## Which of the crystals that contain silicon has the transverse speed of sound we need

Here is the search for a transverse speed of sound of 2.4 km/s, within 0.1 km/s, among 11 crystals that contain silicon. The transverse speed of sound was calculated for one candidate at a time, with PET-OMat-S in UPET.

The mean atomic mass of every candidate is already known and is listed below.

| candidate | structure | mean atomic mass (u) |
|---|---|---|
| VWSi2Ge2 | Cmmm | 72.70 |
| ZrNbSi2 | Pmc2_1 | 60.08 |
| Fe6SiGeSn | P-6 | 61.61 |
| CrSi2 | I4/mmm | 36.06 |
| CdCo6Hg2Si3 | Cmmm | 79.29 |
| ZrFePdSi2 | I-4m2 | 61.93 |
| CoPt7Si8 | Pm | 103.07 |
| TaSi2BiO8 | I-4m2 | 47.84 |
| Ti3Ta3SiGe2 | P-62m | 95.53 |
| Ti4Al3Si4Ge | C2 | 38.12 |
| HfSiGe | F222 | 93.07 |

I chose candidates with one trend in mind: in earlier results for crystals that contain silicon, those with a higher mean atomic mass tend to have a lower transverse speed of sound.

First up was Ti4Al3Si4Ge, at 3.9 km/s.

With the result too high, I turned to CdCo6Hg2Si3, which has a higher mean atomic mass (79.29 u), and obtained 2.6 km/s.

Fitting a straight line to the last two results gives a mean atomic mass of 85.62 u or so for the target. Among the rest, HfSiGe is closest at 93.07 u, and its value came to 3.0 km/s.

The result for HfSiGe moved away from the target, against the rule of thumb, so the mean atomic mass is clearly not all that counts. Since the result is above the target, I picked CoPt7Si8, whose mean atomic mass is higher, at 103.07 u. It came out at 2.3 km/s.

This crystal fits the target, so no further candidates needed checking.